Which of the 12 crystals of space group I-42d reaches a minimum direct gap of 2.02 eV, within 0.08 eV? We answer this by calculating candidates one at a time with MS1 in VASP.

The following table lists the mean atomic mass of each candidate, known before the search.

```
candidate  mean atomic mass (u)
AlAuTe2                  119.79
MgGeN2                    31.24
CdSiP2                    50.61
MgGeAs2                   61.69
SiS2                      30.74
CdSiAs2                   72.58
TiCdN2                    47.07
MgTiN2                    25.05
CaTiN2                    28.99
MgGeP2                    39.72
Al2GeSe                   51.39
TiZnN2                    35.32
```

Earlier results for crystals of space group I-42d show that those with a higher mean atomic mass mostly have a smaller minimum direct gap. We use this to guide the choice of candidates.

A first run for CdSiP2 yields 1.81 eV.

The result is below the target, which points to a crystal with a lower mean atomic mass. Next is MgGeP2 (39.72 u), giving 1.99 eV.

With this value inside the tolerance, the search is complete and this crystal is the answer.